At which isotropic strain does the volume per atom of PbF2 (fluorite) reach 18.17 Å³, within 0.05 Å³? Calculations with PBE in the unnamed plane-wave code are used to answer this question. Within this study, a crystal can be computed at -3, -2.5, -1.5, -1, -0.5, 0, +0.5, +1, +1.5, +2.5 and +3 % only.

The search begins at +2.5 %, where the result is 19.39 Å³. It is well established that a stretched lattice has more volume per atom. As the current result was too high, the setting -0.5 % was the sensible next choice, and it returned 17.74 Å³. A linear estimate from the two most recent results points to roughly +0.28 %. The closest setting that can be used is +0.5 %, and it yields 18.28 Å³. With the target enclosed by the runs at -0.5 % and +0.5 %, the search continues at 0 % and obtains 18.01 Å³. None of the available settings reproduces 18.17 Å³ within the tolerance. The two adjacent settings 0 % and +0.5 % give results on either side of it. The closest is +0.5 %, at 18.28 Å³, while a straight line drawn between the two results crosses the target at approximately +0.30 %.

Taken together, the runs described above are set out in the table that follows, in chronological order.

```
strain (%)  volume per atom (Å³)
2.5                        19.39
-0.5                       17.74
0.5                        18.28
0                          18.01
```